The aim is to find which of 12 crystals that contain cobalt has a net spin moment per atom of 0.21 μB, within 0.05 μB. The net spin moment per atom is calculated with r2SCAN in VASP, one candidate at a time. The crystal structures used here had been relaxed beforehand with PBE.

Previous calculations supply the density of states near the Fermi level of all candidates, as shown in the table below.

| candidate | structure | DOS within 0.2 eV of the Fermi level (states/eV per atom) |
|---|---|---|
| TiCoCuRu | P4mm | 0.9 |
| Al3CoNiIr | P4mm | 0.3 |
| InCoAu2Sb | P3m1 | 0.6 |
| Co7Ir3 | P3m1 | 0.8 |
| CoRh | P3m1 | 1.1 |
| AlCo | P2/m | 0.3 |
| Co2SiGe | P2_1/m | 0.3 |
| Co3Ru | P-6m2 | 1.0 |
| TiCo2Mo | Heusler | 0.6 |
| Al3Co | R-3m | 0.4 |
| Mg2Co | CdI2 type | 0.4 |
| Co2Ir | CdI2 type | 1.0 |

The search is guided by a trend seen in earlier results for crystals that contain cobalt, where a higher density of states near the Fermi level mostly comes with a larger net spin moment per atom.

Starting with CoRh, we obtain 1.32 μB. The result lies above the target, so the next choice is Al3Co, with a lower density of states near the Fermi level of 0.4 states/eV per atom. This gives 0.22 μB. The result falls within the tolerance, so this crystal is the one sought, found after two runs.